This section asks which pressure gives Co2PI (P-6m2) a lattice parameter a of 3.26 Å, within 0.01 Å. Each run is a PBE calculation in SIESTA 5.4.2. The choice is restricted to the settings 0, 5, 10 and 15 GPa, since runs are possible at these values only.

The search begins at 0 GPa, with a result of 3.38 Å.

It is well established that pressure usually shortens the lattice parameters. With the current value too high, the sensible next choice is 5 GPa, and it yields 3.34 Å.

A linear estimate through the two most recent results points to about 15.0 GPa. At 15 GPa, the nearest setting available, we get 3.27 Å.

The result falls within the tolerance, which completes the search in three runs.

Here are all of the runs from this part, in the order in which they were made.

```
pressure (GPa)  a (Å)
0                3.38
5                3.34
15               3.27
```